Among 14 crystals that contain nickel, one with an effective electron mass of 4.72 mₑ is wanted, to within 0.03 mₑ. The effective electron mass is obtained for each candidate in turn with r2SCAN, using GPAW.

Earlier calculations provide the minimum direct gap of every candidate, as listed in the following table.

\begin{tabular}{lrr}
\hline
candidate & structure & minimum direct gap (eV) \\
\hline
ScNiAs & half-Heusler & 1.373 \\
KNiPS4 & P4\_2/mnm & 1.263 \\
Cs2NiF6 & Fm-3m & 2.620 \\
YNbNi2Sn2 & R3m & 0.973 \\
HfNiGe & half-Heusler & 1.551 \\
TiNiGe & half-Heusler & 1.653 \\
YNiSb & half-Heusler & 1.324 \\
Na2NiO2 & Immm & 1.810 \\
Hf2NiPtGe2 & P-4m2 & 0.748 \\
YVNi2Sn2 & R3m & 0.842 \\
YNiBi & half-Heusler & 0.955 \\
YTaNi2Sn2 & R3m & 0.968 \\
TiNiSn & half-Heusler & 1.380 \\
LuNiSb & half-Heusler & 1.317 \\
\hline
\end{tabular}

The choice is guided by earlier results for crystals that contain nickel: within that group, those with a larger minimum direct gap mostly show a larger effective electron mass. Beginning with TiNiSn, the result is 0.80 mₑ. Too low, so the search moves to a larger minimum direct gap. Cs2NiF6, at 2.620 eV, yields 4.72 mₑ. The search therefore ends here, after two runs, with this crystal as the answer.